Using the unnamed code with PBEsol, the electron–phonon coupling constant is calculated for one candidate at a time, to find which of 12 crystals that contain sulfur has a value of 0.262, within 0.030. The table below lists the Drude plasma energy of each candidate, taken from earlier calculations.

| candidate | Drude plasma energy (eV) |
|---|---|
| Sc2SeS (R-3m) | 4.040 |
| NbS (NiAs type) | 6.317 |
| NbVCS (R3m) | 4.038 |
| ZrS (P4/nmm) | 6.326 |
| Lu3Sb2S (P-3m1) | 3.568 |
| ScS (NiAs type) | 4.028 |
| NbS (WC type) | 6.254 |
| YS (rock salt) | 6.975 |
| Hf2S (P6_3/mmc) | 3.158 |
| TiS (NiAs type) | 3.367 |
| Sc2GeS (R-3m) | 2.983 |
| TiS (P4/nmm) | 5.232 |

Earlier results for crystals that contain sulfur show that those with a higher Drude plasma energy mostly also have a larger electron–phonon coupling constant. This was used to guide the choice of candidates.

Starting with ZrS, the electron–phonon coupling constant comes out as 1.444.

The result lies above the target, so Hf2S is tried next, as its Drude plasma energy is lower (3.158 eV). It gives 0.311.

A straight line through the two latest results points to a Drude plasma energy near 3.021 eV. The remaining candidate closest to this is Sc2GeS (2.983 eV). The calculation yields 0.258.

This result is close enough to the target of 0.262, so the search ends with this crystal after three runs.